At which biaxial strain in the (001) plane does the density of SiGe2 (I-4m2) reach 4.32 g/cm³, within 0.01 g/cm³? We answer this with MACE-MPA-0 calculations in MACE 0.3.16. The setting must come from the list -1, 0, +1 and +2 %, as these are the only values at which a run is possible.

The search opens with a run at +1 %. It yields 4.28 g/cm³.

So far the value is too low. Given that stretching a crystal usually lowers its density, the search turns to 0 %, where the calculation yields 4.32 g/cm³. The value falls within the tolerance, which concludes the search.